The task is to find, among 14 crystals with the Heusler structure, one whose lattice parameter a is 6.2450 Å, within 0.0400 Å. I calculate candidates one by one with PBEsol in SIESTA. The table below lists the mean atomic mass of each candidate, which is already known.

\begin{tabular}{lr}
\hline
candidate & mean atomic mass (u) \\
\hline
VNi2Sn & 72 \\
Al2CoRu & 53 \\
LiAl2Rh & 41 \\
ScAlAg2 & 72 \\
Mg2AgAu & 88 \\
ZnNi2Ge & 64 \\
LiLu2Pt & 138 \\
TiNbMo2 & 83 \\
LiTl2Bi & 156 \\
LiGa2Ag & 64 \\
ZrNi2Sn & 82 \\
RuWMo2 & 119 \\
TiTaMo2 & 105 \\
TiZn2Ni & 59 \\
\hline
\end{tabular}

For crystals with the Heusler structure, earlier results show the mean atomic mass and the lattice parameter a mostly rising together. I use this to pick the next candidate.

For ZnNi2Ge, the first candidate, the lattice parameter a comes out at 5.7344 Å. Since the result lies below the target, I pick TiTaMo2, whose mean atomic mass is higher at 105 u. It gives 6.3403 Å. A straight line through the last two results puts the target at a mean atomic mass of about 99 u. Of the crystals left, Mg2AgAu comes nearest (88 u), and it gives 6.5388 Å. Mg2AgAu breaks the rule of thumb and lands further from the target. The mean atomic mass is only part of it. Since the result lies above the target, I pick VNi2Sn, whose mean atomic mass is lower at 72 u. It gives 5.9886 Å. A linear estimate places the target at a mean atomic mass near 79 u. Among the remaining crystals, ZrNi2Sn with 82 u is closest. It gives 6.2324 Å. That is within the tolerance, so this is the crystal the search was for.